The task is to pick out, among 13 crystals that contain ruthenium, one with a density of states near the Fermi level of 0.778 states/eV per atom, within 0.030 states/eV per atom. Each candidate is calculated in turn with optB88-vdW in VASP. The crystal structures used here had previously been brought to equilibrium with PBE.

The mean atomic mass of all candidates is already available and is shown below.

<table>
<tr><th>candidate</th><th>structure</th><th>mean atomic mass (u)</th></tr>
<tr><td>KLaRu2O6</td><td>P4/mmm</td><td>47.61</td></tr>
<tr><td>CoNiRuSi6</td><td>P3m1</td><td>43.02</td></tr>
<tr><td>ZrRu2N3</td><td>I4/mmm</td><td>55.90</td></tr>
<tr><td>Sr2TiRuO6</td><td>P4/mmm</td><td>42.02</td></tr>
<tr><td>NaLaRu2O6</td><td>I-42m</td><td>46.00</td></tr>
<tr><td>IrRu</td><td>R-3m</td><td>146.64</td></tr>
<tr><td>RuWN2</td><td>P6_3/mmc</td><td>78.23</td></tr>
<tr><td>NaLaRu2O6</td><td>P4/mmm</td><td>46.00</td></tr>
<tr><td>MnCoRu2</td><td>Imm2</td><td>79.00</td></tr>
<tr><td>IrRu</td><td>CsCl type</td><td>146.64</td></tr>
<tr><td>Ta2Ru2CN3</td><td>P3m1</td><td>77.26</td></tr>
<tr><td>Sc2RuBiO6</td><td>R3</td><td>49.60</td></tr>
<tr><td>LiLaRu2O6</td><td>P4/mmm</td><td>44.40</td></tr>
</table>

In earlier calculations on crystals that contain ruthenium, a higher mean atomic mass has mostly been accompanied by a higher density of states near the Fermi level, which gives the search a sensible direction.

To start with, LiLaRu2O6 is calculated and gives 0.724 states/eV per atom. The result falls short, which calls for a crystal with a higher mean atomic mass. The choice falls on KLaRu2O6, at 47.61 u, and the calculation gives 0.736 states/eV per atom. Being too low, the result points towards a higher mean atomic mass, so Sc2RuBiO6 is tried next. Its mean atomic mass is 49.60 u, and it yields 0.499 states/eV per atom. The result for Sc2RuBiO6 moved away from the target, against the rule of thumb, so the mean atomic mass is evidently not all that counts. The search goes on. Since the value is below the target, the search moves to a crystal with a higher mean atomic mass, namely Ta2Ru2CN3 (77.26 u), which gives 0.629 states/eV per atom. Since the value is below the target, the search moves to a crystal with a higher mean atomic mass, namely MnCoRu2 (79.00 u), which gives 1.246 states/eV per atom. The value lies above the target. A lower mean atomic mass is needed, and RuWN2, with 78.23 u, gives 0.763 states/eV per atom. The result sits close enough to the target to settle the matter, and the search ends with this crystal after six runs.